You want to know what biaxial strain in the (001) plane brings the effective electron mass of NbVO5 (Cm) to 1.33 mₑ, give or take 0.02 mₑ. I find out with PBEsol in SIESTA 5.4.2. The available runs cover -1.6, -0.8, 0, +0.8 and +1.6 %, with nothing in between.

Starting at 0 %, I get a value of 1.14 mₑ. The value lies below the target. To find the direction, I add a run at −1.6 %, which gives 1.33 mₑ. It falls within the tolerance, which ends the search after two runs.